Lattice parameter c of Na2Au2TeSe (P4mm) as a function of pressure

We determine, with PET-MAD-S 1.6 in UPET, the pressure at which Na2Au2TeSe (P4mm) attains a lattice parameter c of 7.312 Å to within 0.003 Å. The accessible settings are restricted to 0, 0.5, 1 and 1.5 GPa.

We begin at 0 GPa and obtain 7.336 Å. With the value too high, the next step follows from physics: pressure usually shortens the lattice parameters. Hence 0.5 GPa, giving 7.311 Å.

The result lies within tolerance, so the search stops after two runs. An exact 7.312 Å would follow at about 0.480 GPa, interpolated between runs.